**Matching a wanted transverse speed of sound across crystals that contain nitrogen**

The question here is which of 10 crystals that contain nitrogen has a transverse speed of sound of 3.94 km/s, within 0.07 km/s. The transverse speed of sound is calculated for one candidate at a time with PBEsol in VASP.

The following table lists the known mean atomic mass of each candidate.

```json
[
  {"candidate": "HfTiN2 (P-6m2)", "mean atomic mass (u)": 63.59},
  {"candidate": "Ag2AsPN4 (I-4)", "mean atomic mass (u)": 47.21},
  {"candidate": "LaScInN3 (I4mm)", "mean atomic mass (u)": 56.78},
  {"candidate": "Zr2Si3GeN8 (R3m)", "mean atomic mass (u)": 32.24},
  {"candidate": "Al2Ga3InN6 (P-4m2)", "mean atomic mass (u)": 38.50},
  {"candidate": "MgSnN2 (P3m1)", "mean atomic mass (u)": 42.76},
  {"candidate": "HfZnN2 (I4_1/amd)", "mean atomic mass (u)": 67.97},
  {"candidate": "Al4P3N (Pm-3m)", "mean atomic mass (u)": 26.86},
  {"candidate": "VMoN2 (Imm2)", "mean atomic mass (u)": 43.73},
  {"candidate": "Al3AsPN (Imm2)", "mean atomic mass (u)": 33.47}
]
```

Earlier results for crystals that contain nitrogen indicate that a higher mean atomic mass mostly goes with a lower transverse speed of sound, and the workflow uses this to choose among the candidates.

The first calculation, for Ag2AsPN4, yields 3.01 km/s.

This is too low, so the next candidate should have a lower mean atomic mass. The choice is Zr2Si3GeN8, whose mean atomic mass is 32.24 u, and it gives 4.21 km/s.

Following a straight line through the previous two results, the target should lie at a mean atomic mass near 35.61 u. Of the crystals not yet calculated, Al3AsPN (33.47 u) is closest, giving 3.92 km/s.

With this value the crystal meets the requirement, and no further candidates need to be calculated.